Here I looked for the share of Al replaced by In that gives AlN (wurtzite) a mean nearest-neighbour distance of 2.025 Å, allowing a deviation of 0.010 Å. All runs used PBEsol in VASP 6.6.1. Keep in mind that we can only run the calculations at 0, 25, 50, 75 and 100 %, so the answer has to be one of those settings.

I started at 50 %, which gives 1.959 Å. Since the result falls short and one run says nothing about the direction, the next step is simply a test at 25 %. That gives 1.920 Å. A linear estimate from the last two runs suggests 92 %. I ran the nearest available setting, 100 %, and got 2.157 Å. The results at 50 % and 100 % bracket the target. A run at 75 %, between them, gives 2.021 Å. That is within the tolerance, so the search stops here.